The target is a formation energy of -0.3080 eV/atom, with a tolerance of 0.0200 eV/atom. We compute candidates from 13 crystals that contain tellurium one after the other, using PBE in Quantum ESPRESSO.

The mean atomic mass is already known for every candidate. The table lists it:

| candidate | mean atomic mass (u) |
|---|---|
| Hg2TeSe (P3m1) | 151.94 |
| TlAgTe (Pnma) | 146.62 |
| AgInTe2 (P-4m2) | 119.47 |
| Zn7CdTe8 (R3m) | 99.43 |
| Mn2ZnCdTe4 (Pm) | 99.76 |
| Zn5Te2SeS2 (I-4m2) | 72.52 |
| Zn3Cd2TeS4 (R3m) | 67.68 |
| Cd5HgTe3S3 (Pm) | 103.47 |
| HgPb4Te4Se (R3m) | 161.88 |
| Zn5TeS4 (I-4m2) | 58.27 |
| Pb4Te2SeS (Pm) | 149.38 |
| GeBi2Te3Se (Imm2) | 136.05 |
| Ni2SbTe2 (P6_3/mmc) | 98.87 |

Earlier results indicate that, among crystals that contain tellurium, the formation energy is mostly higher when the mean atomic mass is higher. We let this guide the search. We start with Zn3Cd2TeS4. The calculation gives -0.6014 eV/atom. The result lies below the target. We move to a higher mean atomic mass and choose AgInTe2 (119.47 u), which yields -0.2727 eV/atom. From a linear estimate through the last two points, the target lies at a mean atomic mass of about 113.91 u. Cd5HgTe3S3, at 103.47 u, comes closest and returns -0.4413 eV/atom. The search ends here without a match. The results so far and the search rule place the wanted mean atomic mass between 103.47 u and 119.47 u, but none of the untried candidates falls in that range. The closest value comes from AgInTe2, at -0.2727 eV/atom.